Adjusting the share of N replaced by O to reach a target lattice parameter b in ScAlIn2N4 (Pm)

At which share of N replaced by O does the lattice parameter b of ScAlIn2N4 (Pm) reach 3.3388 Å, within 0.0009 Å? To answer this I ran calculations with PET-OMAD-S+D3(BJ) in UPET. Please keep in mind that the runs are restricted to 0, 6.25, 12.5 and 25 %.

I began at 6.25 %, which gave 3.3522 Å. The result is too high, but a single run cannot indicate the direction. A second run at 25 % gave 3.3390 Å. As this is within the tolerance, no further runs were needed. The search took two runs in total.